The task is to find, among 11 crystals of three elements, one with a refractive index of 1.65, within 0.06. Candidates are calculated one by one with PBEsol in Quantum ESPRESSO.

We start from earlier calculations of the minimum direct gap. The table gives it for every candidate.

\begin{tabular}{lrr}
\hline
candidate & structure & minimum direct gap (eV) \\
\hline
CsCdF3 & cubic perovskite & 4.4 \\
Al4AsP3 & Amm2 & 1.3 \\
Li2HfF6 & P-31m & 7.8 \\
Al3As2P & Imm2 & 1.5 \\
MgZnS2 & R-3m & 2.3 \\
YAgO2 & P6\_3/mmc & 2.9 \\
K2SiF6 & Fm-3m & 7.5 \\
AlCuO2 & P6\_3/mmc & 2.5 \\
TiSiO4 & Pmc2\_1 & 3.8 \\
Li2CO3 & C2/c & 5.2 \\
ZnWO4 & P2/c & 2.9 \\
\hline
\end{tabular}

Among crystals of three elements, those with a larger minimum direct gap mostly have a lower refractive index. We use this trend to choose the next candidate. For the first candidate, Li2CO3, the refractive index is 1.56. This is too low. The next candidate should have a smaller minimum direct gap. CsCdF3, at 4.4 eV, gives 1.64. Its result lies within the tolerance of the target value, 1.65. This crystal is the one sought.